## Searching crystals of two elements for a target density

Using PBEsol+D4 in GPAW, candidates from 11 crystals of two elements are calculated one after the other until one has a density within 0.500 g/cm³ of 9.111 g/cm³. The mean atomic mass of each candidate is already known and is listed below.

| candidate | structure | mean atomic mass (u) |
|---|---|---|
| TaN | rock salt | 97.48 |
| CdSe | wurtzite | 95.69 |
| CoO | rock salt | 37.47 |
| Ni3Si | Cu3Au type | 51.04 |
| Mo3Si | Pm-3n | 78.98 |
| InPd | CsCl type | 110.62 |
| KI | rock salt | 83.00 |
| CaO | rock salt | 28.04 |
| Ti3Si | Fm-3m | 42.92 |
| Li2Se | antifluorite | 30.95 |
| PtMo | WC type | 145.52 |

Among crystals of two elements, a higher mean atomic mass has mostly gone with a higher density in earlier results, so the choice is made with that in mind.

1. For Li2Se, the first candidate, the calculated density is 2.978 g/cm³.
2. Too low. Next is Mo3Si, which has a higher mean atomic mass (78.98 u), giving 9.236 g/cm³.

Close enough to 9.111 g/cm³. This crystal is the one, found after two runs.